**Search among crystals that contain germanium for a chosen volume per atom**

The target is a volume per atom of 11.6 Å³, with a tolerance of 0.3 Å³. The candidates are 11 crystals that contain germanium. The volume per atom comes from SevenNet-l3i5 calculations in SevenNet 0.13.0, one crystal at a time. For all candidates, the mean atomic mass is known in advance. It is listed here.

```
candidate   structure  mean atomic mass (u)
TiPdGe         P4/nmm                  75.6
MgZnGeSnO6         R3                  37.7
Li2MgGeO4        C2/m                  21.9
CdGeN2           P3m1                  53.3
TaGe2          I4/mmm                 108.7
GeSnO4         Pmn2_1                  42.6
ZrHf2GeO8          Pm                  54.1
Si3GeO8          Immm                  23.7
ZrSiGe2O8        Cmmm                  32.7
Hf4SiGeN8        C2/m                  66.2
Co3NiSi3Ge         R3                  49.0
```

Within crystals that contain germanium, the volume per atom is mostly larger where the mean atomic mass is higher. Earlier results show this trend. It guides which candidate comes next.

1. ZrSiGe2O8 is calculated first. It gives 10.2 Å³.
2. The value falls short. Moving to a higher mean atomic mass, the next candidate is GeSnO4 (42.6 u). It gives 11.2 Å³.
3. By a straight line through the last two results, the target lies at a mean atomic mass of about 46.6 u. Among those not yet calculated, Co3NiSi3Ge is closest, with 49.0 u. Its result is 11.4 Å³.

That is close enough to 11.6 Å³. This crystal is the one looked for.